Goal: among 12 crystals that contain molybdenum, one with a Debye temperature of 497.20 K, within 4.00 K. Candidates run one by one with EAM in LAMMPS 22 Jul 2025.

Earlier calculations give the mean nearest-neighbour distance of each candidate:

| candidate | structure | mean nearest-neighbour distance (Å) |
|---|---|---|
| TiPtMo2 | P4_2/mmc | 2.60 |
| TiMo4 | Fmmm | 2.72 |
| AgMo3 | Pm-3n | 2.62 |
| AgMo | CsCl type | 2.77 |
| TaWMo2 | Heusler | 2.76 |
| TaW12Mo | P-1 | 2.73 |
| W3Mo | P4/mmm | 2.74 |
| Ta3Mo5 | Pmmm | 2.76 |
| NiMo2 | I4/mcm | 2.51 |
| Ta3WMo2 | P4/mmm | 2.79 |
| NiMo3 | P2/m | 2.66 |
| CuPtMo6 | Pm-3 | 2.57 |

Among crystals that contain molybdenum, a larger mean nearest-neighbour distance has mostly gone with a lower Debye temperature in earlier results. The choice follows this.

NiMo3 first: 416.48 K.

That is too low, so the next candidate has a smaller mean nearest-neighbour distance: NiMo2, with 2.51 Å. It gives 496.00 K.

It is within tolerance, so this is the crystal sought.